The question is at which biaxial strain in the (0001) plane the minimum direct gap of WMoTe3Se (P3m1) reaches 0.622 eV, within 0.009 eV, and rev-vdW-DF2 calculations in VASP are used to find it. Keep in mind that the available settings are limited to -1, -0.5, 0, +0.5 and +1 %.

Starting at -0.5 %, the calculation yields 0.751 eV. That is too high, and since a single run does not show which way to go, a second run was made at 0 %, giving 0.704 eV. Drawing a straight line through the two most recent points puts the target near +0.87 %, so the next run is at +1 %, the closest setting available, and it yields 0.617 eV. This is close enough to the target of 0.622 eV, and the search ends after three runs.